Using PBEsol in VASP, we looked for the pressure at which the volume per atom of Ba2NbBiO6 (P4/mmm) comes to 15.406 Å³, allowing a deviation of 0.030 Å³. The available runs are restricted to 0, 2, 4 and 6 GPa, and intermediate settings were not computed.

The search began at 0 GPa, where the value is 15.653 Å³.

The value so far is too high, and since pressure lowers the volume per atom, the next run moved to 4 GPa, which gave 15.205 Å³.

By a linear estimate from the last two results the target lies near 2.2 GPa, so the next run was at 2 GPa, the closest available, giving 15.423 Å³.

This lies within the tolerance around the target of 15.406 Å³, so the search ends after three runs.

A complete list of these runs, in the order in which they were made, is given in the table that follows.

```
pressure (GPa),volume per atom (Å³)
0,15.653
4,15.205
2,15.423
```